Looking through crystals that contain sulfur for the right band gap

To find which of 12 crystals that contain sulfur reaches a band gap of 0.40 eV (within 0.09 eV), I calculated candidates one after the other using AM05 in ABINIT. These calculations start from structures that had already been relaxed with PBE.

The table gives the mean atomic mass, known beforehand, for each candidate.

| candidate | mean atomic mass (u) |
|---|---|
| Zn6Te2SeS3 (P3m1) | 68.55 |
| Ti4SN4O (Cm) | 29.56 |
| Zn2TeS (P3m1) | 72.60 |
| MgZn3S4 (Pmm2) | 43.59 |
| ZnS (zinc blende) | 48.72 |
| TiSnS4 (I-4m2) | 49.14 |
| CaHfSO2 (P4/mmm) | 56.53 |
| Pb2SeS (R3m) | 131.36 |
| Mo6PbS8 (R-3) | 69.29 |
| Ti2SN2 (Cmc2_1) | 31.16 |
| Zn2SO (P-4m2) | 44.70 |
| Hg2TeS (P3m1) | 140.21 |

The guide here was a trend from earlier results for crystals that contain sulfur, in which a higher mean atomic mass mostly comes with a smaller band gap.

1. Starting with Zn2SO, I got a band gap of 0.53 eV.
2. With the result too high, TiSnS4 came next because of its higher mean atomic mass (49.14 u). It gave 0.44 eV.

This one fits, and the search ended after two runs.